## Screening films with (110) faces by ionisation energy

This entry searches 15 films with (110) faces for one whose ionisation energy is 6.941 eV to within 0.200 eV. Candidates are calculated one after another with PBE0@PBE, using GPAW 26.7.0. The crystal structures used here had been relaxed beforehand with PBE.

Earlier calculations give the band gap of each candidate, as listed in the table below.

| candidate | crystal structure | film | band gap (eV) |
|---|---|---|---|
| LiPS3(110) | C2/m | 11.3 Å | 3.983 |
| K3Ag2Cl5(110) | – | 11 Å, Ag at the surface | 4.463 |
| CdS(110) | zinc blende | 18.8 Å | 2.859 |
| SnS(110) | Pnma | 5.7 Å | 2.125 |
| SiO2(110) | I-42d | 12.5 Å | 6.344 |
| MgO(110) | rock salt | 9.0 Å | 4.340 |
| HfGeTe4(110) | Cmc2_1 | 3.8 Å | 2.718 |
| Cd2As2O7(110) | C2/m | 16.7 Å | 4.175 |
| NbBO4(110) | I4_1/amd | 6.7 Å | 5.398 |
| GaInN2(110) | I-42d | 6.8 Å | 2.259 |
| Mg2SO(110) | P4/mmm | 19.4 Å | 5.100 |
| TlI(110) | rock salt | 15.1 Å | 3.795 |
| AlP(110) | zinc blende | 11.7 Å | 2.628 |
| GaP(110) | zinc blende | 9.7 Å | 2.325 |
| Cs2GeF6(110) | Fm-3m | 9.7 Å | 8.863 |

Earlier results for films with (110) faces point to a tendency for the ionisation energy to be higher when the band gap is larger, and the search makes use of this.

The calculation for NbBO4(110), the first candidate, yields an ionisation energy of 9.462 eV. That is too high, so a crystal with a smaller band gap is chosen next: GaP(110), whose band gap is 2.325 eV. It gives 6.110 eV. A straight line through the last two results puts the target at a band gap of about 3.087 eV. Of the candidates left, CdS(110) comes nearest, at 2.859 eV, and gives 7.020 eV. This result lies within the tolerance, and the crystal is the one sought.